Using UPET with PET-MAD-S 1.6+D3(BJ), the search determines the pressure at which the mean nearest-neighbour distance of AlGaAu2S4 (I-4) equals 2.276 Å, within a tolerance of 0.002 Å. The available settings are 0, 1.5, 3, 4.5 and 6 GPa, and runs at any other setting are not possible.

At 1.5 GPa, the starting point, the result is 2.308 Å. It is known that pressure usually brings the atoms closer together. With the value so far too high, the workflow continues on the side this indicates and calculates 4.5 GPa, which yields 2.285 Å. The linear estimate from the last two runs is about 5.7 GPa. Taking the nearest available setting, 6 GPa, the calculation gives 2.275 Å. The result is within the tolerance, so the workflow accepts it and stops the search.